# Finding the pressure at which BaZrO3 (cubic perovskite) reaches a target mean nearest-neighbour distance

Target: a mean nearest-neighbour distance of 2.264 Å ± 0.002 Å for BaZrO3 (cubic perovskite). Runs with PBEsol in CP2K 2026.2 vary the pressure until the target is met. Runs are possible only at 0, 3, 6 and 9 GPa.

The first try uses 9 GPa and yields 2.241 Å.

The current result is too low. It is known that pressure usually brings the atoms closer together. This points to 6 GPa, which gives 2.253 Å.

A linear estimate places the target at about 3.3 GPa. Since 3 GPa is the nearest available setting, the next run uses it and gives 2.265 Å.

That is within the tolerance. The search ends after three runs.